The refractive index of 9 crystals that contain chlorine is calculated one candidate at a time, with PBE+D3(BJ) in VASP, until one reaches 1.69 within 0.02. For each candidate, the band gap from earlier calculations is:

```
candidate   structure  band gap (eV)
Rb2CaH2Cl2     P4/mmm          3.671
TiSnN2Cl2        Pmm2          1.376
Li2ICl           P4mm          4.670
CdCl2            R-3m          3.426
BeBrCl           Pbam          5.656
TiPbCl6            R3          2.006
LiS2ClO2         Imm2          1.929
CdCl2        fluorite          1.548
Be2BrCl3           Cm          6.074
```

Within crystals that contain chlorine, earlier results show band gap and refractive index mostly moving in opposite directions, a larger band gap with a lower refractive index. This guides the search.

Li2ICl is calculated first and gives 1.87.

Too high. Next is a crystal with a larger band gap: BeBrCl, at 5.656 eV. It gives 1.69.

This meets the target within the tolerance, so the search ends here with this crystal.